Using Stillinger-Weber in LAMMPS 22 Jul 2025, I searched for the strain along [001] under uniaxial stress at which CdTe (zinc blende) has a mean nearest-neighbour distance of 2.827 Å, within 0.001 Å. I can only run the calculation at the following settings: 0, +1.2, +2.4 and +3.6 %.

The first run, at +3.6 %, gives 2.832 Å. So far the value is too high. Since stretching a crystal usually moves its atoms apart, I moved to +2.4 %, which gives 2.827 Å. That result lies close enough to the target of 2.827 Å, and the search stops after two runs.